**Finding the strain along [001] under uniaxial stress that gives B4AsP3 (I-42m) a chosen band gap**

Which strain along [001] under uniaxial stress gives B4AsP3 (I-42m) a band gap of 0.943 eV, within 0.030 eV? To find out, we calculate the band gap with PBEsol in FLEUR at several settings. We can carry out runs at -3, -2, -1 and 0 % and at no other settings.

We begin at 0 % and obtain 1.085 eV.

An extreme setting was used first, and it produced a value above what we want. The search can only go one way from there. The next run, with -1 %, gives 0.938 eV. The search is finished, since this value is close enough to 0.943 eV. It took two runs.